For WSiC2 (P3m1), the aim is a lattice parameter c of 21.8792 Å, within 0.0100 Å, by adjusting the pressure. Each run is calculated with PBEsol in VASP. Runs could be performed at 0, 4, 8 and 16 GPa and at no other settings.

The first run, at 0 GPa, gives 22.0293 Å.

Since pressure usually shortens the lattice parameters and the present value is too high, 8 GPa is the natural next setting. It yields 21.8811 Å. This lies within the tolerance, and the search ends after two runs.